The band gap of Ga2B3P5 (Imm2) should come to 0.472 eV, within 0.002 eV. The strain along [001] under uniaxial stress that achieves this is sought with PBE in VASP. Geometries were taken from PBEsol relaxations done before these calculations. Runs are possible only at -2.4, -1.2, 0, +1.2 and +2.4 %.

A first calculation at 0 % returns 0.377 eV. Below target. A second run at +1.2 % is needed to see the direction, and it gives 0.277 eV. The last two results, joined by a straight line, point to about -1.1 %. At -1.2 %, the closest setting, the value is 0.467 eV. The change helped but did not suffice. At -2.4 %, further along, the value is 0.473 eV. This lies within the tolerance. Done in four runs. For exactly 0.472 eV, interpolation between runs gives about -2.20 %.